Target: a band gap of 2.355 eV, within 0.090 eV, among 10 crystals that contain scandium. Each candidate is calculated in turn with PBEsol in Quantum ESPRESSO.

From earlier calculations, the mean nearest-neighbour distance of each candidate is:

```
candidate	structure	mean nearest-neighbour distance (Å)
ScInBN3	P3m1	2.08
YSc3Pt4Sb4	P-43m	2.74
Ba2ScBiO6	R-3	2.23
ScAl2BN4	P-42m	1.77
ScPt2Sn	Heusler	2.83
Sc2TaNbO8	C222	1.98
ScAl2In3N6	C2/m	2.15
LiScS2	P3m1	2.43
MgSc2Tl	Heusler	3.05
ScBiN2	C2/m	2.26
```

Guided by earlier results for crystals that contain scandium, where a larger mean nearest-neighbour distance mostly came with a smaller band gap, the search picks candidates accordingly. The first candidate is ScAl2In3N6, and its band gap comes out as 1.811 eV. The value is below target. A smaller mean nearest-neighbour distance should help, so Sc2TaNbO8 (mean nearest-neighbour distance 1.98 Å) was run next and gives 2.391 eV. Since this crystal fits, the search stops after two runs.